**Selection of films that contain oxygen by electron affinity**

Among 13 films that contain oxygen, one is sought whose electron affinity equals 3.40 eV, to within 0.10 eV. Candidates are calculated one after another with PW91, using SIESTA. The atomic positions and cell shapes were taken from earlier relaxations carried out with PBEsol. Earlier calculations provide the band gap of each candidate, as listed in the following table.

| candidate | crystal structure | film | band gap (eV) |
|---|---|---|---|
| HfO2(100) | – | 7 Å, O at the surface | 3.73 |
| RhAgO2(10-10) | P6_3/mmc | 5.3 Å | 0.26 |
| V2Zn2O7(110) | C2/m | 10.1 Å | 2.34 |
| YAlO3(100) | Pnma | 8.0 Å | 3.56 |
| TiO2(001) | C2/m | 18.8 Å | 2.55 |
| MgZnO2(010) | C2/m | 7.5 Å | 0.94 |
| Sc2O3(11-20) | R3m | 6.8 Å | 3.22 |
| LiAlO2(001) | P4_12_12 | 9.4 Å | 3.90 |
| In2Si2O7(110) | C2/m | 10.4 Å | 2.26 |
| ScZnInO4(11-20) | R3m | 3.4 Å | 2.52 |
| SrZrO3(100) | Pnma | 8.7 Å | 3.56 |
| LaYO3(11-20) | P3m1 | 7.6 Å | 3.34 |
| Pb3Se2C3O7(010) | – | 8 Å, Se at the surface | 1.70 |

The choice of candidates rests on earlier findings for films that contain oxygen, according to which their band gaps and electron affinities mostly vary in opposite directions.

For YAlO3(100), the first candidate, the electron affinity is found to be 2.71 eV.

Since the value falls short of the target, the search turns to a crystal with a smaller band gap, namely LaYO3(11-20) (3.34 eV). The result is 0.67 eV.

Against the expectation from the rule of thumb, LaYO3(11-20) gives a value further from the target. The band gap is therefore not the sole factor, and the search proceeds. Since the value falls short of the target, the search turns to a crystal with a smaller band gap, namely MgZnO2(010) (0.94 eV). The result is 3.50 eV.

This crystal is therefore the one sought, and the search concludes.